At which shear strain between [100] and [001] does the mean nearest-neighbour distance of Si4Ge5Sn (Imm2) come to 2.413 Å, within 0.001 Å? The question was answered with PBEsol calculations carried out in VASP 6.6.1. Runs are available at 0, +2.25, +4.5 and +6.75 % and at no other settings, which means the setting in question can only be one of these.

The search begins at 0 %, where the result is 2.428 Å. The first run sat at one end of the available settings, and its value came out too high. That left settings on one side only, so the search moved to +2.25 %, which gave 2.420 Å. Drawing a straight line through the two most recent points puts the target at roughly +4.2 %, and the run at +4.5 %, the nearest available setting, yields 2.413 Å. That is close enough to 2.413 Å to fall within the tolerance, and no further runs were needed.